Screening crystals of space group Pmma by volume per atom

We now seek, among 9 crystals of space group Pmma, a crystal with a volume per atom of 15.651 Å³, allowing 0.400 Å³. The volume per atom is obtained with rev-vdW-DF2 in Quantum ESPRESSO for one candidate after another. The mean atomic mass is already known for all candidates. It is listed in the following table.

<table>
<tr><th>candidate</th><th>mean atomic mass (u)</th></tr>
<tr><td>ZnGeO2</td><td>43</td></tr>
<tr><td>ZnSnO2</td><td>54</td></tr>
<tr><td>WMoTe4</td><td>132</td></tr>
<tr><td>WMoSe4</td><td>99</td></tr>
<tr><td>AlBN2</td><td>16</td></tr>
<tr><td>WMoS4</td><td>68</td></tr>
<tr><td>AlPN2</td><td>21</td></tr>
<tr><td>NbWS4</td><td>67</td></tr>
<tr><td>InAlN2</td><td>42</td></tr>
</table>

For crystals of space group Pmma, previous results indicate that the mean atomic mass and the volume per atom tend to rise together, those with a higher mean atomic mass mostly having a larger volume per atom. We use this to pick candidates.

The search starts with WMoTe4. Its volume per atom is 25.636 Å³. Too high. Following the rule of thumb, we choose ZnGeO2, whose mean atomic mass of 43 u is lower, and find 15.504 Å³. Its result lies within the tolerance of the target, so this is the crystal sought, found after two runs.